## Searching crystals of space group R-3m for a target formation energy

Which of 11 crystals of space group R-3m has a formation energy of -1.5603 eV/atom, within 0.0900 eV/atom? We calculate the formation energy for one candidate at a time, with PW91 in SIESTA.

The table gives the known mean atomic mass of each candidate.

| candidate | mean atomic mass (u) |
|---|---|
| HfNbV4 | 79 |
| CuPt | 129 |
| TlBiTe2 | 167 |
| MgCuO2 | 30 |
| KBiTe2 | 126 |
| Mg2Ga3InO8 | 36 |
| In2SN | 69 |
| FeNi | 57 |
| TiZn | 57 |
| NbMoN2 | 54 |
| NaNbO2 | 37 |

Earlier data on crystals of space group R-3m show a trend. Those with a higher mean atomic mass mostly also have a higher formation energy. We let this trend guide the search. Candidate one is KBiTe2. The calculation gives -0.6757 eV/atom. This is too high. So we pick a crystal with a lower mean atomic mass: HfNbV4, with 79 u. It gives -0.0032 eV/atom. HfNbV4 breaks the rule of thumb. Its result moves away from the target. The mean atomic mass alone does not decide. We continue. We need a lower value, so we move to a lower mean atomic mass. MgCuO2 has 30 u and gives -1.5773 eV/atom. That matches the target of -1.5603 eV/atom, and we stop here after three runs.